The task is to determine the share of Sc replaced by In that brings the longitudinal speed of sound of ScN (rock salt) to 6.35 km/s, allowing a deviation of 0.20 km/s. Each run is an r2SCAN calculation in VASP 6.6.1. Consider only 0, 25, 50, 75 and 100 %, since runs at any other setting are not possible here.

At 25 %, the calculation yields 8.58 km/s. This is too high. One run does not show which direction lowers the value, so a second run is made at 0 %. It gives 10.13 km/s. A straight line through the last two runs reaches the target at about 61 %. The nearest available setting is 50 %, which gives 7.55 km/s. The line through the two most recent results meets the target at roughly 73 %. Rounded to an available setting, this is 75 %, giving 6.79 km/s. Drawing a straight line through the last two results puts the target near 89 %. The closest setting available is 100 %. It gives 6.27 km/s. The value is accepted. In total, five runs were made.